Calculations with PBE in FLEUR are used to find the biaxial strain in the (111) plane at which the minimum direct gap of Li3ClO (Pm-3m) equals 4.870 eV within 0.004 eV. The structures used here had earlier been relaxed with PBEsol. The choice is limited to 0, +0.75, +1.5 and +2.25 %, since calculations are possible at these settings and at no others.

A first run at 0 % yields 4.894 eV. The first run used the setting at one end of the range, and its result was too high. Only settings on one side remain, so the next run used +0.75 %, which gave 4.870 eV. That result is within the tolerance, and the search stops after two runs.